For BaSrTi2Se6 (P4/mmm), we search for the pressure that gives a volume per atom of 23.644 Å³ within 0.200 Å³. The runs use PBE in GPAW. Calculations are available only at 0, 2, 4 and 8 GPa.

The search begins at 0 GPa, with a result of 25.767 Å³. Because pressure lowers the volume per atom, a result that is too high points to 2 GPa. That setting gives 24.990 Å³. Drawing a straight line through the last two results points to about 5.5 GPa. At the nearest setting, 4 GPa, the result is 24.320 Å³. The last step went the right way but not far enough. The next run, at 8 GPa, gives 23.207 Å³. No setting meets the tolerance. The target of 23.644 Å³ lies between the results for 4 GPa and 8 GPa, two neighbouring settings. The closer one is 8 GPa, with 23.207 Å³. A straight line between the two results reaches the target near 6.4 GPa.

The following table gives every run in sequence.

\begin{tabular}{lr}
\hline
pressure (GPa) & volume per atom (Å³) \\
\hline
0 & 25.767 \\
2 & 24.990 \\
4 & 24.320 \\
8 & 23.207 \\
\hline
\end{tabular}